Among 10 sheets that contain gallium, we look for one whose in-plane Young's modulus comes to 52.53 N/m, with a tolerance of 0.70 N/m. We compute the in-plane Young's modulus candidate by candidate, using MACE-MPA-0 in MACE 0.3.16. From earlier calculations, I already know the mean nearest-neighbour distance of every candidate:

| candidate | mean nearest-neighbour distance (Å) |
|---|---|
| CrGaS2Cl2 | 2.4023 |
| GaTe | 2.5913 |
| Ga3InSe4 | 2.5252 |
| GaSe | 2.4853 |
| Ga4TeSeS2 | 2.4242 |
| GaS | 2.3629 |
| Al3GaTeSeS2 | 2.4341 |
| Al2Ga2TeSeS2 | 2.4374 |
| GaBiTe2Se | 2.6439 |
| AlGa3TeSeS2 | 2.4399 |

To choose the next candidate, I rely on earlier results for sheets that contain gallium: those with a larger mean nearest-neighbour distance mostly have a lower in-plane Young's modulus.

1. The first candidate is Al3GaTeSeS2, and its in-plane Young's modulus is 50.49 N/m.
2. Since the last value is too low, the next candidate is CrGaS2Cl2, with a smaller mean nearest-neighbour distance of 2.4023 Å. We obtain 65.84 N/m.
3. A linear estimate from the last two results points to a mean nearest-neighbour distance of about 2.4299 Å. Ga4TeSeS2 comes closest among those left, with 2.4242 Å, and gives 52.94 N/m.

That is close enough to 52.53 N/m, and the search ends with this crystal.